HfTiN2 (P4/mmm): finding the share of N replaced by As that gives the wanted distance to the site's neighbours

For HfTiN2 (P4/mmm), which share of N replaced by As gives a distance to the site's neighbours of 2.538 Å? A result within 0.020 Å counts. We find out with PET-OMat-S in UPET. The calculations can be done at 0, 5, 12.5 and 25 %. No other settings are available.

Our first setting is 5 %. It gives 2.435 Å. We are below the target, but one run gives no direction. The second run, at 0 %, gives 2.209 Å.

That step went the wrong way. So the next run is at 12.5 %, on the other side. It gives 2.445 Å. Good direction, but we need more. At 25 % the result is 2.538 Å. That falls within the tolerance. We are done after four runs.

For reference, the table collects every run described so far. They appear in the order they were made.

| share replaced (%) | mean distance to neighbours (Å) |
|---|---|
| 5 | 2.435 |
| 0 | 2.209 |
| 12.5 | 2.445 |
| 25 | 2.538 |